This section identifies which of 14 films that contain tantalum has a density of states near the Fermi level of 0.24 states/eV per atom, within 0.02 states/eV per atom. The density of states near the Fermi level is calculated for one candidate at a time with PBE in GPAW.

Each candidate's mean nearest-neighbour distance has been determined in earlier calculations. The values are as follows.

```
candidate        crystal structure                     film  mean nearest-neighbour distance (Å)
TaP(11-20)                 WC type                   10.0 Å                                2.505
TaSi2(0001)                      –   9 Å, Ta at the surface                                2.602
TaVSe4(100)                   Cmmm                    8.7 Å                                2.453
TaSiAs(100)                 P4/nmm                    3.5 Å                                2.485
TiTaMo2Si4(100)                  –   8 Å, Ta at the surface                                2.447
TaSiC2(11-20)                  R3m                    9.6 Å                                1.919
Ta2Au(001)                       –  10 Å, Au at the surface                                2.848
TiTaSi2(100)                  Cmmm                   10.7 Å                                2.580
TaCu(11-20)                WC type                    9.8 Å                                2.604
TaReSi4(100)                  C2/m                    7.9 Å                                2.539
HfTaC2(110)                 P4/mmm                    6.8 Å                                2.224
TaNbGa6(010)                  C2/m                    7.7 Å                                2.648
Ta2NbC3(001)                I4/mmm                   20.2 Å                                2.196
TaW2Si6(001)                  Fmmm                   20.7 Å                                2.602
```

For films that contain tantalum, previous results show a higher density of states near the Fermi level in most cases where the mean nearest-neighbour distance is larger. This relation directs the search.

Calculated first, TaReSi4(100) has a density of states near the Fermi level of 0.58 states/eV per atom. The value lies above the target. The search therefore moves to Ta2NbC3(001), with a smaller mean nearest-neighbour distance of 2.196 Å, and obtains 0.31 states/eV per atom. Since the result is too high, TaSiC2(11-20) is chosen next for its smaller mean nearest-neighbour distance (1.919 Å). Its calculation yields 0.25 states/eV per atom. This crystal thus meets the target of 0.24 states/eV per atom within the tolerance and ends the search after three runs.